The question here is what uniaxial strain along z brings the shortest interatomic distance of Li (bcc) to 2.986 Å, to within 0.002 Å. Calculations with PBE in the unnamed code answer it. The runs are limited to the following settings: -3, -2.5, -2, -1.5, -1, -0.5, 0, +0.5, +1, +1.5, +2, +2.5 and +3 %.

Starting at 0 % gives 2.975 Å.

The value so far is too low. Since stretching a crystal usually moves its atoms apart, the next run goes to +1 %, which gives 2.985 Å. That meets the target of 2.986 Å within the tolerance. The search is finished.